### Screening sheets that contain bismuth to match a target electron affinity

Which of 8 sheets that contain bismuth had an electron affinity of 4.40 eV, within 0.04 eV? To find out, we calculated the electron affinity of one candidate at a time, using SCAN in VASP. Before starting, we collected the mean nearest-neighbour distance of every candidate from earlier calculations, as shown in the following table.

\begin{tabular}{lr}
\hline
candidate & mean nearest-neighbour distance (Å) \\
\hline
Bi2Sb2Te4SeS & 2.96 \\
BiSbS3 & 2.74 \\
BiSbTe2Se & 2.99 \\
BiSbTe2S & 2.95 \\
GeBi2Te4 & 3.03 \\
Bi2Se3 & 2.90 \\
BiSbTeSe2 & 2.91 \\
Bi2S3 & 2.78 \\
\hline
\end{tabular}

Our choice was guided by earlier results for sheets that contain bismuth. In those, a larger mean nearest-neighbour distance had mostly come with a smaller electron affinity.

We started with BiSbTeSe2. Its electron affinity was 4.83 eV.

We were above the target. Following the rule of thumb, we tried Bi2Sb2Te4SeS, whose mean nearest-neighbour distance of 2.96 Å is larger. The result was 4.43 eV.

Its result fell within the tolerance of the target, and we ended the search after two runs.